## Search for the pressure that sets the Fermi velocity of ZnSiN2 (P-6m2)

For ZnSiN2 (P-6m2), the pressure is sought at which the Fermi velocity equals 5.427 ×10⁵ m/s to within 0.020 ×10⁵ m/s. Each run uses PBE+D3(BJ) in GPAW. Calculations are available only at 0, 3, 6 and 12 GPa.

The first run, at 0 GPa, gives 5.114 ×10⁵ m/s.

With the extreme setting already giving too low a value, only settings in one direction are left to test. Next is 6 GPa, with a result of 5.308 ×10⁵ m/s.

A straight line through the two latest runs meets the target at roughly 9.7 GPa. The next run is therefore at 12 GPa, the nearest available setting, giving 5.416 ×10⁵ m/s.

This meets the target of 5.427 ×10⁵ m/s within the tolerance, and no further runs are needed.

The following table collects every run described above, ordered as they were carried out.

| pressure (GPa) | mean Fermi velocity (×10⁵ m/s) |
|---|---|
| 0 | 5.114 |
| 6 | 5.308 |
| 12 | 5.416 |